For Ta2NbRu3 (P4/mmm), we look for the pressure that brings the volume per atom to 15.05 Å³, to within 0.05 Å³, using PBEsol calculations in VASP. The available settings are limited to 0, 5, 10 and 20 GPa.

The search opens with a run at 0 GPa. The result is 15.58 Å³. So far the result is too high, and pressure lowers the volume per atom. That points to 10 GPa, and the run there gives 15.02 Å³.

This is close enough to 15.05 Å³, and the search ends. To hit 15.05 Å³ exactly, interpolation between the runs suggests about 9.46 GPa.